Using SevenNet-0 in SevenNet, I searched for the share of Rh replaced by Pt at which Ni2Rh3Ru (C2/m) has a formation energy of 0.0232 eV/atom, within 0.0030 eV/atom. Calculations are possible at 0, 33.3, 66.7 and 100 % only, and at no other setting.

My first run was at 33.3 %, and the result is 0.0414 eV/atom. The value is too high. With a single run the direction is not yet clear, so I tried 0 % next, which gives 0.0796 eV/atom. Wrong direction. On the other side, at 66.7 %, the result is 0.0230 eV/atom. With this result the search is finished, after three runs in total.